# Pressure as a means of setting the lattice parameter a of LaAsO4 (I4_1/amd)

Calculations with LDA in VASP are used to locate the pressure at which the lattice parameter a of LaAsO4 (I4_1/amd) reaches 7.160 Å to within 0.010 Å. Runs are limited to 0, 4, 8, 12 and 16 GPa, and no intermediate settings are available.

Starting at 16 GPa, we obtain 7.048 Å. Physically, pressure usually shortens the lattice parameters. As the value so far is too low, the next run was made with 12 GPa, which yields 7.099 Å. A straight line through the last two runs reaches the target at about 7.2 GPa. The nearest available setting is 8 GPa, which gives 7.157 Å. The result is within the tolerance of the target value, so no further runs are needed.